At which pressure does the minimum direct gap of MgH2O2 (P-3m1) reach 5.89 eV, within 0.03 eV? You answer this with r2SCAN+D3(BJ) calculations in VASP. Only the settings 0, 1.5, 3 and 6 GPa are available for runs.

A first calculation at 1.5 GPa gives 5.52 eV.

That is too low, and one run does not show which way to go, so the second run uses 6 GPa. It gives 5.89 eV.

With this result the search is complete.